# Finding the biaxial strain in the (010) plane at which Al2GaInO6 (Cm) reaches a target density

Using MACE with MACE-MPA-0, we search for the biaxial strain in the (010) plane that gives Al2GaInO6 (Cm) a density of 4.769 g/cm³, accepting any result within 0.020 g/cm³ of this value. Runs are available at 0, +1.5, +3 and +4.5 % and at no other setting.

The first run, at +1.5 %, gives 4.866 g/cm³. As the current result is too high and stretching a crystal usually lowers its density, the search continues on the side this indicates, with +4.5 %. That run gives 4.652 g/cm³.

A straight line through the last two runs reaches the target at about +2.9 %. The nearest available setting is +3 %, and there the calculation gives 4.759 g/cm³. That is close enough to the target, so the search stops at this point, having taken three runs.